### Zn2SiSnO6 (R3): biaxial strain in the (0001) plane required for a given mean nearest-neighbour distance

The aim was to find the biaxial strain in the (0001) plane at which the mean nearest-neighbour distance of Zn2SiSnO6 (R3) reached 1.891 Å, within 0.001 Å. This was determined by calculations with PET-MAD-S 1.6 in UPET 0.3.1. Only the settings -1.2, 0, +1.2 and +2.4 % were open to calculation.

Starting at 0 %, the calculation returned 1.872 Å.

The value so far was too low. Since stretching a crystal usually moves its atoms apart, the next run used +2.4 %, which gave 1.891 Å.

The target of 1.891 Å was thereby met within the tolerance, and the search ended after two runs.